### Target effective hole mass within crystals of three elements: candidate search

Among 9 crystals of three elements, one with an effective hole mass of 0.347 mₑ within 0.060 mₑ is searched for. Each candidate is calculated in turn with PBEsol using the unnamed plane-wave code. The table below lists the band gap of every candidate, as obtained in earlier calculations.

```
candidate              band gap (eV)
Ga5InN6 (R3)                    1.34
Zr3Si3N8 (R3)                   2.42
SiCO4 (C222_1)                  6.46
Si2SnC3 (Cmc2_1)                2.39
ScPtSb (half-Heusler)           0.67
HfSi4C5 (R3m)                   1.17
Mg2SeS (R-3m)                   1.94
LiBS2 (I-42d)                   2.21
YB3O6 (Ibam)                    5.02
```

For crystals of three elements, earlier calculations indicate that the effective hole mass is mostly larger where the band gap is larger. Candidates are selected with this in mind.

1. Si2SnC3 is calculated first, giving 0.629 mₑ.
2. Since the value is too high, Mg2SeS is calculated next for its smaller band gap of 1.94 eV. The result is 0.399 mₑ.

This matches 0.347 mₑ within the tolerance, so the search is concluded with this crystal.